Suppose we need a transverse speed of sound of 3.994 km/s, within 0.100 km/s, and have 12 crystals that contain vanadium to choose from. Using r2SCAN in the unnamed code, we calculate the transverse speed of sound of one candidate after another. The mean atomic mass of every candidate is already known:

| candidate | structure | mean atomic mass (u) |
|---|---|---|
| ZrVC2 | P4/mmm | 41.55 |
| TaVC | P3m1 | 81.30 |
| VMoC | I-4m2 | 52.97 |
| ZrV2C3 | I4/mmm | 38.19 |
| V7Cu | I4/mmm | 52.52 |
| SrVNiAs2 | I-4m2 | 69.42 |
| Ta2VN3 | P-62m | 75.81 |
| V2Mo2Si7Ge | Cm | 46.92 |
| Ti2VCN2 | I4/mmm | 31.12 |
| V4SiC3 | P6_3/mmc | 33.49 |
| VSnO4 | Cmmm | 38.94 |
| VPdPt | Pmmn | 117.48 |

Among crystals that contain vanadium, a higher mean atomic mass mostly goes with a lower transverse speed of sound, according to earlier results. This helps us choose. Candidate one is V4SiC3, and its transverse speed of sound is 5.359 km/s. This lies above the target. A crystal with a higher mean atomic mass comes next, namely VMoC (52.97 u), and the result is 3.977 km/s. That matches 3.994 km/s closely enough, and we have found our crystal.